**Adjustment of biaxial strain in the (0001) plane to set the minimum direct gap of Zr2SN2 (P-3m1)**

Calculations with PBEsol in GPAW 26.7.0 were used to find the biaxial strain in the (0001) plane giving Zr2SN2 (P-3m1) a minimum direct gap of 1.587 eV, within 0.010 eV. Runs were possible only at the following settings: -1, 0, +1 and +2 %.

The first run, at 0 %, gave 1.550 eV. Too low so far. One run alone could not show the direction, and a second was made at -1 %, with 1.619 eV. Between the neighbouring settings -1 % and 0 % the result passed through 1.587 eV, but no available setting came within the tolerance. The closest result, 1.619 eV, came from -1 %. A linear estimate put the crossing at about -0.5 %.